## Crystals that contain scandium with a desired density

This search identifies, among 12 crystals that contain scandium, a crystal whose density equals 5.498 g/cm³ within 0.070 g/cm³, calculating one candidate at a time (PET-OMAD-S+D3(BJ), UPET).

The mean atomic mass, already known, is listed for each candidate:

```
candidate          mean atomic mass (u)
Sc2Al3GaN6 (Cm)                   27.05
ScGaIn2N4 (R-3m)                  50.04
NaLaScNbO6 (C2/m)                 39.58
Sc2AlGaN4 (Cm)                    30.33
YSc2AlN4 (Cmmm)                   32.73
YScGaN3 (P3m1)                    40.93
ScGa2In3N6 (Cm)                   51.08
YSc2GaN4 (R3m)                    38.07
LiScS2 (R-3m)                     29.00
Y2ScAlN4 (Cm)                     38.22
ScAl4GaIn2N8 (Cm)                 35.27
Sc2AlN3 (Immm)                    26.49
```

Guided by earlier results, in which crystals that contain scandium with a higher mean atomic mass mostly show a higher density, the search proceeds accordingly.

1. First, NaLaScNbO6 is calculated: 5.283 g/cm³.
2. This is too low, so a crystal with a higher mean atomic mass follows: ScGaIn2N4 (50.04 u), giving 7.436 g/cm³.
3. Joining the last two results by a straight line gives a mean atomic mass of about 40.62 u for the target. YScGaN3, with 40.93 u, is nearest and gives 6.017 g/cm³.

No untried candidate has a mean atomic mass between 39.58 u and 40.93 u, the interval implied by the results so far and by the rule guiding the search. The search therefore ends without a match. The closest result is 5.283 g/cm³, for NaLaScNbO6.